Search among 10 crystals that contain oxygen for a shear modulus of 46.1 GPa (tolerance 2.0 GPa). Each candidate run separately, MACE-MPA-0 in MACE. Formation energy for each candidate, from earlier calculations:

\begin{tabular}{lrr}
\hline
candidate & structure & formation energy (eV/atom) \\
\hline
Sr3HfTi2O9 & P-3m1 & -3.366 \\
RhIrO4 & Cmmm & -0.953 \\
ScPb2SbO6 & P4/mmm & -1.960 \\
TiNbO4 & R-3m & -2.692 \\
CaSO3 & Pnma & -2.286 \\
NbO2 & fluorite & -2.417 \\
CaLaAlO4 & I4mm & -3.346 \\
NaLiIr2O6 & R3 & -1.185 \\
Ba2ZrGeO6 & P4/mmm & -2.801 \\
Sr2CuTeO6 & Fm-3m & -1.937 \\
\hline
\end{tabular}

Guide for the search: in earlier results for crystals that contain oxygen, shear modulus mostly falls as formation energy rises, a higher formation energy going with a lower shear modulus.

First candidate: CaLaAlO4. Shear modulus: 87.9 GPa. Above target. The next candidate, Sr2CuTeO6, has a higher formation energy of -1.937 eV/atom and returns 45.3 GPa. This is the crystal sought. Search closed.